## Solution: choosing the biaxial strain in the (0001) plane that gives GaInO3 (R3c) its wanted mean nearest-neighbour distance

Using CHGNet 0.3.0+D3(BJ) in the chgnet package, runs at several settings of biaxial strain in the (0001) plane are made until the mean nearest-neighbour distance of GaInO3 (R3c) lies within 0.002 Å of 2.000 Å. Only the following settings are available: -1.5, 0, +1.5 and +3 %.

A first calculation at 0 % yields 1.987 Å.

Here the value is too low. It is known that stretching a crystal usually moves its atoms apart, so +1.5 % is chosen next. The run gives 2.001 Å.

The search therefore ends here, after two runs, with a result close enough to 2.000 Å.